At which biaxial strain in the (0001) plane does the in-plane stress of W3MoTe2Se6 (P3m1) come to -1.79 GPa, within a tolerance of 0.40 GPa? To answer this, a series of LDA calculations was run in SIESTA. Calculations are available only at -1.5, -0.75, +0.75 and +1.5 %, so the answer can be given only in terms of these settings.

At +0.75 %, the initial run produces 1.58 GPa.

The present value is too high. Given that more stretching needs more tensile stress, the appropriate step is towards -0.75 %, and the run at that setting returned -1.93 GPa.

With this value inside the tolerance, the search is complete, having taken two runs in total.